## Tuning the strain normal to the plane of AuPt (P4/mmm) through the biaxial strain in the (110) plane

The strain normal to the plane of AuPt (P4/mmm) should come to −1.0 %, within 0.2 %. Runs with PET-OMAD-S in UPET search for the biaxial strain in the (110) plane that gives it. Settings are limited to -1, -0.5, +0.5 and +1 %.

A first run at +1 % yields −1.7 %. The value so far is too low. Since a crystal that is stretched in a plane usually gets thinner across it, the next run uses −0.5 %, which gives 0.8 %.

A straight line through the two latest runs hits the target at about +0.58 %. At +0.5 %, the nearest available setting, the result is −0.9 %. This meets the target of −1.0 % within tolerance, and no further runs are needed.

Below are all runs from this page, in the order they were made.

\begin{tabular}{lr}
\hline
strain (\%) & normal strain (\%) \\
\hline
1 & -1.7 \\
-0.5 & 0.8 \\
0.5 & -0.9 \\
\hline
\end{tabular}